We look for a crystal with an ionisation energy of 6.3 eV, within 0.1 eV, among 14 films with (11-20) faces. Each candidate is calculated separately with PBE0@PBE, using GPAW. All crystals were first relaxed with PBE, and the calculations were then performed on the relaxed structures.

Previous calculations supply the band gap of all candidates, as shown in the table below.

\begin{tabular}{lrrr}
\hline
candidate & crystal structure & film & band gap (eV) \\
\hline
GaAlP2(11-20) & P3m1 & 3.9 Å & 3.59 \\
AlIn2AsP2(11-20) & P3m1 & 8.3 Å & 2.69 \\
AlGa2As2P(11-20) & P3m1 & 8.0 Å & 2.49 \\
TaGaC2(11-20) & R3m & 8.6 Å & 1.98 \\
MgZnCdTe3(11-20) & P3m1 & 6.8 Å & 3.25 \\
AlP(11-20) & wurtzite & 3.9 Å & 3.72 \\
Cs2O(11-20) & R-3m & 10.7 Å & 2.51 \\
SnPbSeS(11-20) & R3m & 6.4 Å & 1.45 \\
Si3Ge(11-20) & P3m1 & 15.6 Å, H-capped & 2.10 \\
NaYF4(11-20) & R-3m & 7.9 Å & 9.05 \\
GaAlSb2(11-20) & R3m & 11.0 Å & 1.73 \\
Sr2NF(11-20) & R-3m & 3.8 Å & 1.98 \\
SrCaTeS(11-20) & R3m & 6.6 Å & 2.83 \\
BeCdTeSe(11-20) & P3m1 & 10.4 Å & 3.09 \\
\hline
\end{tabular}

In earlier results for films with (11-20) faces, candidates with a larger band gap have mostly had a higher ionisation energy. This is used here to narrow the choice.

Starting with GaAlP2(11-20), we obtain 6.7 eV. To bring the value down toward the target, we move to a smaller band gap with BeCdTeSe(11-20), whose band gap is 3.09 eV. Its result is 6.4 eV. This crystal meets the requirement, and the search is complete after two runs.